Adjustment of thickness of a film with (010) faces to obtain a prescribed ionisation energy for Cd3HgSe2S2 (Cm)

For Cd3HgSe2S2 (Cm), the thickness of a film with (010) faces is varied until the ionisation energy comes within 0.01 eV of 5.91 eV, with each setting calculated in VASP 6.6.1 at the PBE level. The available settings are limited to 4.3, 6.5, 8.6 and 10.8 Å, and no runs are possible at other values.

The initial setting is 10.8 Å, for which the calculation gives 5.68 eV. The first run was made at the extreme setting of the range, and the value obtained there was too low. Only settings on one side remain, so 8.6 Å is run next. It gives 5.79 eV.

Since the last change brought the value closer but not yet to the target, a run at 6.5 Å, beyond the previous setting, is carried out and yields 5.81 eV. To continue the change that moved the value toward the target, the next run is placed at 4.3 Å. The result is 5.91 eV. This result is accepted as within the tolerance, and the search is concluded.